# Screen of crystals that contain magnesium by effective hole mass

This section looks for a crystal among 11 crystals that contain magnesium whose effective hole mass is 1.09 mₑ, within 0.07 mₑ. Candidates are calculated one after another with r2SCAN in the unnamed code.

For each candidate, the band gap is already known from earlier calculations:

| candidate | structure | band gap (eV) |
|---|---|---|
| Mg2GaAuS4 | I-42m | 1.9 |
| MgCu2SiS4 | I-42m | 2.1 |
| MgPb2TeSe2 | Immm | 0.6 |
| MgCdSi2As2P2 | C2 | 1.6 |
| MgZn6CdO8 | Cm | 1.3 |
| Mg4SiGeO8 | F-43m | 4.8 |
| SrMgO2 | P4/mmm | 2.6 |
| Mg2Ge2Sb3P | C2 | 0.9 |
| MgBeC | half-Heusler | 1.3 |
| Mg2AlAgS4 | I-42m | 2.9 |
| MgZnCd2O4 | Amm2 | 0.8 |

For crystals that contain magnesium, earlier results suggest that the effective hole mass is mostly larger where the band gap is larger. Candidates are chosen with this in mind.

1. The first candidate is MgPb2TeSe2, and its effective hole mass comes out as 0.20 mₑ.
2. With the result too low, MgCu2SiS4 follows, having a larger band gap of 2.1 eV. It gives 0.75 mₑ.
3. A linear estimate from the last two results gives a band gap of about 3.0 eV. With 2.9 eV, Mg2AlAgS4 is the closest of the remaining crystals, and it yields 1.77 mₑ.
4. Following a straight line through the previous two results, a band gap of about 2.4 eV should hit the target. The candidate nearest to that is SrMgO2 (2.6 eV), giving 1.07 mₑ.

That makes it the crystal sought, and the search stops after four runs.